Setting the mean nearest-neighbour distance of Ge11C (P3m1) by varying the biaxial strain in the (0001) plane

The question is which biaxial strain in the (0001) plane gives Ge11C (P3m1) a mean nearest-neighbour distance of 2.3613 Å, with a tolerance of 0.0010 Å. PBEsol calculations in GPAW 26.7.0 settle it. The available settings are -0.8, 0, +0.8 and +1.6 %. No other setting can be run.

First, 0 %: the run gives 2.3413 Å. It is known that stretching a crystal usually moves its atoms apart. Because the current value is too low, the next run used +0.8 % and obtained 2.3514 Å. A linear estimate puts the target at roughly +1.58 %, so the next run is at +1.6 %, the closest setting. It gives 2.3610 Å. Since the result is within the tolerance, the search ends.